## Setting the pressure of NaF (rock salt) by varying the uniaxial strain along z

Which uniaxial strain along z gives NaF (rock salt) a pressure of -0.97 GPa, allowing 0.07 GPa? The answer comes from calculations with PBE, run in the unnamed plane-wave code. Runs can only be done at -2, -1.5, -1, -0.5, +0.5, +1, +2.5 and +3 %. Nothing in between is available.

A first run at -1 % gives a value of 0.47 GPa. We know that stretching a crystal lowers the pressure in it. With the value so far too high, the next setting to try is +2.5 %. It gives -0.98 GPa. This meets the tolerance, which ends the search after two runs. Between the runs, interpolation gives about +2.476 % as the point of exactly -0.97 GPa.